Among 10 crystals that contain carbon, a crystal with a maximum zone-centre phonon frequency without LO shift within 20 cm⁻¹ of 634 cm⁻¹ is sought. Each candidate is calculated in turn with HSE06, using the unnamed code. The table below lists the volume per atom of each candidate from earlier calculations.

| candidate | volume per atom (Å³) |
|---|---|
| Cu2C (antifluorite) | 10.14 |
| SiC (P6_3mc) | 10.28 |
| Al4C3 (R-3m) | 11.42 |
| Sn2C (antifluorite) | 20.77 |
| Mg2C (antifluorite) | 13.23 |
| HfSiC2 (P-4m2) | 13.07 |
| TiSiC2 (P-4m2) | 11.65 |
| Ca2C (antifluorite) | 20.55 |
| ZrSiC2 (P-4m2) | 13.21 |
| Ti4C3N (Pm-3m) | 9.78 |

For crystals that contain carbon, earlier results indicate that the maximum zone-centre phonon frequency without LO shift is mostly lower where the volume per atom is larger. The choice of candidates follows this. A first calculation for Cu2C gives 345 cm⁻¹. This lies below the target. With its smaller volume per atom of 9.78 Å³, Ti4C3N is calculated next and gives 632 cm⁻¹. This result lies within the tolerance, so this crystal is the one looked for.